### A target estimated Vickers hardness among crystals of space group R3m

Here we have 11 crystals of space group R3m, and we want the one whose estimated Vickers hardness is 4.45 GPa, give or take 0.09 GPa. The estimated Vickers hardness of each candidate gets calculated with GFN1-xTB in tblite, one after the other. From earlier calculations we already know the mean nearest-neighbour distance of each candidate:

| candidate | mean nearest-neighbour distance (Å) |
|---|---|
| Al2Ga2BP5 | 2.2936 |
| Ge4Sn | 2.5042 |
| GaIn4AsP4 | 2.5312 |
| Al2Ga5SbAs6 | 2.4711 |
| B5SbAs2P2 | 2.0177 |
| AlGa4As5 | 2.4727 |
| Al7As5P2 | 2.3967 |
| AlGa3InP5 | 2.4281 |
| Si8GeSn | 2.4293 |
| AlGa3SbAs3 | 2.4756 |
| Ga7As5P2 | 2.4704 |

Going by earlier results for crystals of space group R3m, those whose mean nearest-neighbour distance is larger mostly have an estimated Vickers hardness that is lower. That steers the next pick.

1. Starting with AlGa3SbAs3, we get an estimated Vickers hardness of 3.54 GPa.
2. Below the target. Next is Si8GeSn, whose mean nearest-neighbour distance is smaller at 2.4293 Å, giving 5.67 GPa.
3. Drawing a straight line through these two points, the target falls near a mean nearest-neighbour distance of 2.4558 Å. Closest among the remaining crystals is Ga7As5P2 (2.4704 Å), which gives 4.88 GPa.
4. That is too high, so a crystal with a larger mean nearest-neighbour distance comes next: AlGa4As5, with a mean nearest-neighbour distance of 2.4727 Å. It gives 4.43 GPa.

So the search is over, since this crystal is the one being looked for.